# Finding the biaxial strain in the (0001) plane that sets the maximum zone-centre phonon frequency without LO shift of Sr2NCl (R-3m)

This search determines the biaxial strain in the (0001) plane that brings the maximum zone-centre phonon frequency without LO shift of Sr2NCl (R-3m) to 405 cm⁻¹ (tolerance 2 cm⁻¹). Each run is a PBE calculation in GPAW. Runs are available only at -4.5, -3, -1.5 and 0 %.

A first calculation at 0 % yields 374 cm⁻¹. A run at one limit of the range gave a value that is too low. The search can only move inward from there. Next comes -1.5 %, with a result of 389 cm⁻¹. The last two results, joined by a straight line, point to about -3.1 %. We run the nearest available setting, -3 %, and obtain 405 cm⁻¹. The value falls inside the tolerance, and the search ends here.

The runs described above are summarized below in chronological order.

```
strain (%),"max. phonon at Γ, no LO shift (cm⁻¹)"
0,374
-1.5,389
-3,405
```